# Tuning the mean nearest-neighbour distance of VWC2 (Pmm2) through the shear strain between [001] and [100]

To find the shear strain between [001] and [100] that brings the mean nearest-neighbour distance of VWC2 (Pmm2) to 2.138 Å within 0.002 Å, a series of PBEsol calculations was run in VASP 6.6.1. Calculations are, however, available only at 0, +1.2, +2.4 and +3.6 %, so the answer must be drawn from these settings alone.

At +2.4 %, the calculation yields 2.113 Å. As the value is below the target and the direction is not yet known, a second point is taken at +1.2 %, giving 2.125 Å.

A linear estimate from the last two points places the target near -0.1 %, so the next run is at 0 %, the closest setting available. It gives 2.137 Å. The target of 2.138 Å is thereby met to within the tolerance, and the search stops here.